## Screening crystals that contain tellurium by Debye temperature

The question is which of 9 crystals that contain tellurium has a Debye temperature of 139 K, within 7 K. We calculate the Debye temperature one candidate at a time, with r2SCAN in VASP. The following table lists the volume per atom for each candidate, taken from earlier calculations.

| candidate | structure | volume per atom (Å³) |
|---|---|---|
| Ga2Cu2TeS3 | C2 | 20.573 |
| CdHg3Te4 | P-43m | 35.520 |
| WTeO6 | P4/mmm | 13.491 |
| Cd2HgTeS2 | P3m1 | 28.652 |
| SnTe2 | Fd-3m | 33.684 |
| Cd2TeSe | I-42d | 31.942 |
| In3CuP2Te2 | P-4m2 | 27.922 |
| NiTe2 | Pa-3 | 21.815 |
| Ga4Te2SeS3 | Cm | 26.760 |

For crystals that contain tellurium, earlier results suggest that where the volume per atom is larger, the Debye temperature is mostly lower. That points us toward the next candidate.

1. For Cd2TeSe, the first candidate, the Debye temperature is 171 K.
2. Since the value is too high, we pick a candidate with a larger volume per atom. That is SnTe2, at 33.684 Å³, which yields 138 K.

With this crystal the target of 139 K is met, and the search ends after two runs.